### Effect of biaxial strain in the (0001) plane on the mean nearest-neighbour distance of BiSbTeSe2 (R3m)

The aim is the biaxial strain in the (0001) plane giving BiSbTeSe2 (R3m) a mean nearest-neighbour distance of 2.8902 Å, within 0.0010 Å, found by LDA calculations in CP2K. The runs are restricted to -1.5, -0.75, 0, +0.75 and +1.5 %.

A first calculation at 0 % yields 2.8972 Å. The result is too high, and because stretching a crystal usually moves its atoms apart, the correction points toward -0.75 %. The run there gives 2.8902 Å. This is within the tolerance of the target, and the search ends.